Among 11 crystals that contain tellurium, one with a density of 5.69 g/cm³ ± 0.10 g/cm³ is to be found. PET-MAD-S 1.6 calculations in UPET are made for one candidate at a time. Known values of mean atomic mass for all candidates are given in the following table.

| candidate | structure | mean atomic mass (u) |
|---|---|---|
| Zn2TeS | P6_3mc | 72.6 |
| Mg2Zn2TeSeS2 | P1 | 56.3 |
| Zn4TeS3 | Cm | 60.7 |
| Pb4TeSeS2 | P2/m | 137.4 |
| HgPbTe2 | P4/mmm | 165.7 |
| ZnTe | rock salt | 96.5 |
| Mg3Cd4Te6Se | R3m | 97.7 |
| HgPbTe2 | P3m1 | 165.7 |
| GaCuTeS | Aem2 | 73.2 |
| TaTeS | F-43m | 113.5 |
| Mg2Zn2TeSe3 | P3m1 | 68.0 |

The candidates were chosen with the help of a trend seen in earlier results for crystals that contain tellurium: where the mean atomic mass is higher, the density is mostly higher as well.

1. A first calculation for ZnTe yields 6.80 g/cm³.
2. With the result above the target, Mg2Zn2TeSe3 is calculated next, as its mean atomic mass of 68.0 u is lower. This yields 4.33 g/cm³.
3. Following a straight line through the last two results, a mean atomic mass of about 83.7 u should fit. GaCuTeS, with 73.2 u, is the nearest remaining and gives 5.32 g/cm³.

Search outcome: no match. According to the guiding rule and the values computed so far, the wanted crystal should have a mean atomic mass in the range 73.2 u to 96.5 u. No candidate left untested falls within this range. The closest value, 5.32 g/cm³, was given by GaCuTeS.